We ask at which share of Ni replaced by Cu the mean nearest-neighbour distance of In2NiAgAu (P3m1) reaches 2.668 Å, within 0.002 Å, and answer this with calculations using PBEsol in VASP. We restrict the runs to 0, 33.3, 66.7 and 100 %, and no intermediate settings are computed.

Starting at 66.7 %, we find 2.677 Å.

We need a second point to find the direction, as the result is too high. At 0 %, the calculation yields 2.663 Å.

The linear estimate from the last two runs points to about 24 %. We run the nearest available setting, 33.3 %, and obtain 2.667 Å.

This meets the target of 2.668 Å within the tolerance, so no further runs are needed.